This search goes through 12 crystals that contain zinc, calculating the formation energy of each in turn with TM in VASP 6.6.1, until one reaches −1.317 eV/atom within 0.070 eV/atom. The table below lists the mean atomic mass of each candidate, which is already known.

\begin{tabular}{lrr}
\hline
candidate & structure & mean atomic mass (u) \\
\hline
Zn2InCuS4 & I-42m & 54.67 \\
MgV2ZnO6 & Amm2 & 28.76 \\
Zn3PbTe4 & P-43m & 114.22 \\
TiZnGaIr & F-43m & 93.80 \\
CaZn5Te6 & P-31m & 94.38 \\
ZnGeSb2 & I-42d & 95.38 \\
Zn3CdO4 & P-4m2 & 46.57 \\
LaZnSi & P6\_3/mmc & 77.46 \\
ZnS & P6\_3mc & 48.72 \\
VZnO3 & Cmcm & 32.86 \\
ZnS & wurtzite & 48.72 \\
ZnHgSe2 & P-4m2 & 105.98 \\
\hline
\end{tabular}

For crystals that contain zinc, a higher mean atomic mass has mostly gone with a higher formation energy in earlier results. The choice is guided by that.

For LaZnSi, the first candidate, the formation energy is −0.696 eV/atom.

Too high. Turning to a lower mean atomic mass, the next candidate is ZnS (P6_3mc) (48.72 u), which gives −0.776 eV/atom.

That is too high, so a crystal with a lower mean atomic mass is next: MgV2ZnO6, whose mean atomic mass is 28.76 u. It gives −2.288 eV/atom.

Drawing a straight line through the last two points suggests a mean atomic mass of roughly 41.58 u, so Zn3CdO4 (46.57 u) is next. It gives −1.301 eV/atom.

The search ends here, after four runs: this crystal meets the target, −1.317 eV/atom.